I am looking for a crystal among 12 crystals of space group Amm2 whose mean nearest-neighbour distance is 2.562 Å, within 0.030 Å. Each candidate is calculated in turn with r2SCAN in VASP 6.6.1.

The following table gives the known mean atomic mass for every candidate.

| candidate | mean atomic mass (u) |
|---|---|
| BaSrNi2O4 | 50.8 |
| Cu6SbAsSe8 | 75.6 |
| MgSiSnO5 | 31.4 |
| Ga3InSb2As2 | 89.7 |
| Nb6BC3 | 60.4 |
| TaAlRu | 103.0 |
| TiNbAl4 | 41.5 |
| TiNbAl3IrRu4 | 81.8 |
| Ru2W3Mo | 141.6 |
| Ti3NbSi8 | 38.4 |
| Sc5GaN6 | 31.5 |
| Zr3HfO8 | 48.3 |

The choice is guided by earlier results for crystals of space group Amm2. In these, crystals with a higher mean atomic mass mostly also have a larger mean nearest-neighbour distance.

The calculation for Sc5GaN6, the first candidate, gives 2.093 Å. The value falls short, so I move to Ga3InSb2As2, where the mean atomic mass is higher (89.7 u). It gives 2.557 Å. This is the crystal that was looked for, so the search ends here.